Task: find which of 10 films that contain aluminium has a band gap of 1.69 eV, within 0.07 eV. The band gap is calculated for one candidate at a time with LDA in VASP. The mean nearest-neighbour distance of every candidate is known from earlier calculations and is listed below.

```
candidate         crystal structure                    film  mean nearest-neighbour distance (Å)
LuAl3O6(0001)                     –  9 Å, Lu at the surface                                 1.84
AlGaO3(001)                    C2/m                  16.5 Å                                 1.83
AlRe2B2(110)                   Cmmm                  11.7 Å                                 2.08
TaAlO4(100)                   I-4m2                   7.6 Å                                 1.85
Al5Cu2(010)                     P-1                   5.7 Å                                 2.54
Al2Ga2InAs5(010)               Imm2                   8.1 Å                                 2.44
HfAlAu4(110)                      –  9 Å, Hf at the surface                                 2.71
Al3CoAu(11-20)                 P3m1                   4.1 Å                                 2.43
TiAl3(100)                   I4/mmm                   3.8 Å                                 2.66
AlP(10-10)                 wurtzite                   6.6 Å                                 2.29
```

Among films that contain aluminium, earlier results show that a larger mean nearest-neighbour distance mostly goes with a smaller band gap. This guides the choice of candidates.

Run 1: TaAlO4(100), giving 3.09 eV. This is too high, so the next candidate has a larger mean nearest-neighbour distance: AlP(10-10), with 2.29 Å. It gives 1.72 eV. The search stops here, since this crystal matches 1.69 eV.